**Locating a prescribed formation energy among crystals that contain titanium**

Which of 13 crystals that contain titanium has a formation energy of −0.97 eV/atom, to within 0.09 eV/atom? To answer this, candidates are calculated one after another with revPBE, using VASP.

Earlier calculations provide the mean nearest-neighbour distance for every candidate, as set out in the following table.

<table>
<tr><th>candidate</th><th>structure</th><th>mean nearest-neighbour distance (Å)</th></tr>
<tr><td>TiAl2W3C2</td><td>P3m1</td><td>2.289</td></tr>
<tr><td>TiNbAl4CuRu</td><td>P-4m2</td><td>2.743</td></tr>
<tr><td>Sr2TiGeO6</td><td>Fm-3m</td><td>2.108</td></tr>
<tr><td>TiNbAl4Cu2</td><td>P-4m2</td><td>2.701</td></tr>
<tr><td>Hf3TiN4</td><td>Pm-3m</td><td>2.250</td></tr>
<tr><td>TiMn2Mo</td><td>Heusler</td><td>2.586</td></tr>
<tr><td>CaLaTi2O6</td><td>Fm-3m</td><td>2.137</td></tr>
<tr><td>TiNbAl4Ru2</td><td>P-4m2</td><td>2.720</td></tr>
<tr><td>TiAlWC</td><td>P-6m2</td><td>2.294</td></tr>
<tr><td>TiRuP</td><td>P-62m</td><td>2.472</td></tr>
<tr><td>TiCr2Mo</td><td>Heusler</td><td>2.620</td></tr>
<tr><td>TiAgS2</td><td>R3m</td><td>2.560</td></tr>
<tr><td>Ti2TaWN2</td><td>P4mm</td><td>2.183</td></tr>
</table>

Within crystals that contain titanium, earlier results suggest that the formation energy is mostly higher where the mean nearest-neighbour distance is larger. The candidates are chosen with this in mind. The first candidate is TiNbAl4Ru2, whose formation energy comes out as −0.44 eV/atom. Since the value exceeds the target, the next candidate was chosen with a smaller mean nearest-neighbour distance. This is TiMn2Mo, at 2.586 Å, and the result was −0.20 eV/atom. The outcome for TiMn2Mo departs from the rule of thumb, as it moved away from the target. This shows that mean nearest-neighbour distance alone does not decide the matter. The search goes on. Because the result is too high, a candidate with a smaller mean nearest-neighbour distance followed, namely TiRuP with 2.472 Å. The calculated value is −0.99 eV/atom. As this agrees with the target of −0.97 eV/atom, the crystal in question is the one sought, found after three runs.